### Finding a target elastic constant C12 among crystals of space group I-4

This search looks for a crystal with an elastic constant C12 of 37 GPa, within 1 GPa, among 11 crystals of space group I-4. Each candidate in turn gets a PET-OMat-S calculation in UPET. Earlier calculations provide the following values of the volume per atom for the candidates.

| candidate | volume per atom (Å³) |
|---|---|
| Cu2HgSiSe4 | 23.34 |
| VGaCu2Se4 | 22.49 |
| ZnSi2GeP4 | 20.20 |
| Si4SnC5 | 11.47 |
| MgCu2GeTe4 | 29.21 |
| AlTlAg2S4 | 23.96 |
| LiPbBO4 | 12.17 |
| Si4GeC5 | 10.80 |
| Si9Sn | 21.63 |
| Al4SeC2S | 16.12 |
| Ca2WMoO8 | 13.51 |

Among crystals of space group I-4, a larger volume per atom mostly goes with a lower elastic constant C12, according to earlier results. The search uses this to choose among the candidates.

The first candidate is Cu2HgSiSe4, with an elastic constant C12 of 46 GPa. Too high, so we turn to MgCu2GeTe4, whose volume per atom of 29.21 Å³ is larger. It gives 37 GPa. This crystal is the one the search looks for, so the search ends here.